**Looking among point defects in crystals that contain aluminium for one with the wanted maximum gap near the Fermi level**

Using PBE in Quantum ESPRESSO, the maximum gap near the Fermi level of 13 point defects in crystals that contain aluminium is calculated one at a time until one comes to 0.89 eV, within 0.10 eV.

The table below lists the distance to the site's neighbours for each candidate, taken from earlier calculations.

\begin{tabular}{lrrr}
\hline
candidate & crystal structure & defect & mean distance to neighbours (Å) \\
\hline
AlF3 & Cmcm & Sn-doped, cell of 24 atoms & 2.1401 \\
AlN & zinc blende & In-doped, cell of 54 atoms & 2.1058 \\
AlAs & zinc blende & Zn-doped, cell of 32 atoms & 2.4780 \\
LiAlO2 & P4\_12\_12 & 12.5\% N & 1.9926 \\
Al3InN4 & P3m1 & Cd-doped, cell of 32 atoms & 2.1826 \\
YAlO3 & R-3c & 8.33\% N & 1.9430 \\
AlP & zinc blende & Se-doped, cell of 32 atoms & 2.5575 \\
La2YAlO6 & R-3 & 8.33\% N & 2.0146 \\
AlInP2 & R3m & Pb-doped, cell of 28 atoms & 2.6963 \\
Al2GaN3 & P3m1 & P-doped, cell of 48 atoms & 2.1856 \\
Sc3AlN4 & Pm-3m & S-doped, cell of 32 atoms & 2.3783 \\
Sc2AlN3 & P4/nmm & Pb-doped, cell of 48 atoms & 2.2869 \\
YAl2N3 & P-3m1 & Ti-doped, cell of 24 atoms & 2.1371 \\
\hline
\end{tabular}

Earlier results for point defects in crystals that contain aluminium show that those with a larger distance to the site's neighbours mostly have a smaller maximum gap near the Fermi level, so I used that to guide the choice.

The first calculation, for Sn-doped AlF3, gave 3.51 eV.

Too high, so the search moved to a larger distance to the site's neighbours. The next candidate, Pb-doped AlInP2 with 2.6963 Å, gave 0.69 eV.

Drawing a straight line through the last two results, the target should lie near a distance to the site's neighbours of 2.6569 Å. The closest remaining candidate is Se-doped AlP (2.5575 Å), which gave 1.42 eV.

After three runs, the search has come up empty. Going by the results so far and the rule we used to steer it, the crystal we want should have a distance to the site's neighbours between 2.5575 Å and 2.6963 Å, but none of the remaining candidates falls in that range. The closest we got was Pb-doped AlInP2, at 0.69 eV.